Minimum direct gap as a selection criterion for crystals of two elements

Problem: from 13 crystals of two elements, find a crystal with a minimum direct gap of 1.46 eV (tolerance 0.20 eV). The minimum direct gap is computed with PBE+D3 in GPAW for one candidate at a time.

Earlier calculations have already determined the volume per atom of each candidate. These values are listed here.

\begin{tabular}{lr}
\hline
candidate & volume per atom (Å³) \\
\hline
SiO2 (C2/c) & 14.34 \\
SbI3 (R-3) & 42.20 \\
AuBr (P4\_2/ncm) & 27.56 \\
BN (zinc blende) & 5.90 \\
AlP (zinc blende) & 20.60 \\
ZnSe (wurtzite) & 22.65 \\
SiO2 (P6\_222) & 14.09 \\
InTe (R3m) & 35.94 \\
AlN (zinc blende) & 10.58 \\
InSe (P6\_3/mmc) & 29.82 \\
NaCl (rock salt) & 22.40 \\
SnO2 (I4\_1/amd) & 13.89 \\
InS (R3m) & 26.48 \\
\hline
\end{tabular}

For crystals of two elements, earlier results suggest that a larger volume per atom usually comes with a smaller minimum direct gap, so the choice follows that trend.

1. For SiO2 (C2/c), chosen first, the result is 5.72 eV.
2. The value is too high. Moving to a larger volume per atom, we calculate InSe, whose volume per atom is 29.82 Å³, and obtain 0.31 eV.
3. Linear estimate from the last two results: the target should lie at a volume per atom near 26.53 Å³. The closest remaining candidate is InS, with 26.48 Å³. Its result is 0.71 eV.
4. From a linear estimate, the target corresponds to a volume per atom of roughly 20.22 Å³. We therefore calculate AlP, whose volume per atom of 20.60 Å³ is nearest to this, and obtain 3.19 eV.
5. A straight line through the last two results puts the target at a volume per atom of about 24.70 Å³. Of the remaining candidates, ZnSe comes nearest (22.65 Å³) and gives 1.36 eV.

The search ends here after five runs: this crystal meets the target.